### Search over biaxial strain in its plane for a target minimum direct gap in GeSnSe4 (single layer)

The task is to find the biaxial strain in its plane at which the minimum direct gap of GeSnSe4 (single layer) reaches 0.558 eV, within 0.007 eV, using PBE calculations in GPAW. Only the settings 0, +0.8, +1.6 and +3.2 % were available for the runs.

Starting at +0.8 %, the calculation gives 0.458 eV. This is too low, and one run does not show which way to go, so a second run is made at +1.6 %. It gives 0.493 eV. From a linear estimate through the last two runs, the target lies near +3.09 %, so the next run is at +3.2 %, the closest setting available. It gives 0.562 eV. With this value inside the tolerance, the search stops after three runs.